Using PBE as run in GPAW, calculations are performed for NiCu (CsCl type) at several values of the thickness of a film with (110) faces until its net spin moment per atom lies within 0.004 μB of 0.149 μB. The calculations are possible at the settings 4, 6, 8 and 10 Å and at no others.

Starting at 6 Å, the calculation returns 0.172 μB.

The value lies above the target. Since one run alone does not indicate the direction to take, a second calculation is done at 4 Å, which gives 0.238 μB.

The direction of the last step was wrong, and so the next setting is taken on the other side. At 10 Å, the calculation gives 0.137 μB.

The runs at 6 Å and 10 Å fall on either side of the target, and so 8 Å, lying between them, is chosen next. It yields 0.147 μB.

This is close enough to the target to end the search, which took four runs in total.